### Locating the biaxial strain in the (100) plane at which SiGeSnN4 (Pm) reaches a set density

Find the biaxial strain in the (100) plane for which the density of SiGeSnN4 (Pm) is 5.05 g/cm³, to within 0.01 g/cm³. The density comes from PBE calculations in VASP 6.6.1. The available settings are -1.5, -1, -0.5 and 0 %. There are no runs at any other setting.

We start at 0 %. That gives 4.98 g/cm³. We know that stretching a crystal usually lowers its density. With the current value too low, that points to -1 %, and the run there gives 5.05 g/cm³. That is close enough to 5.05 g/cm³, within the tolerance, so the search ends after two runs.